Of 12 crystals of three elements, one was sought with a volume per atom of 11.3 Å³, within 0.7 Å³. The volume per atom was calculated candidate by candidate, using PBEsol in VASP.

Listed below is the mean atomic mass of each candidate, known in advance.

| candidate | mean atomic mass (u) |
|---|---|
| Sc2SnSe4 (I-4m2) | 75 |
| LaCuGe (P6_3/mmc) | 92 |
| Ba3Zr2O7 (I4/mmm) | 59 |
| ZrTiGe2 (Pmma) | 71 |
| InBiSb (P6_3/mmc) | 149 |
| TiSiC (Cmmm) | 29 |
| Mg4P2Se (P4/mmm) | 34 |
| LaCoSi (P4/nmm) | 75 |
| RbKBr2 (P4/mmm) | 71 |
| AlAuTe2 (R3m) | 120 |
| Au3BiTe4 (C2/m) | 164 |
| Zn6CdO7 (Imm2) | 44 |

Guide for the choice: in earlier results for crystals of three elements, those with a higher mean atomic mass mostly also had a larger volume per atom.

The search began with LaCuGe. Result: 21.2 Å³. Since the value was too high, the next candidate needed a lower mean atomic mass. Mg4P2Se, at 34 u, was run and gave 21.2 Å³. Above target, so the search went to TiSiC, whose mean atomic mass of 29 u is lower. Result: 11.5 Å³. Its result lay within the tolerance, so this was the crystal looked for. The search ended after three runs.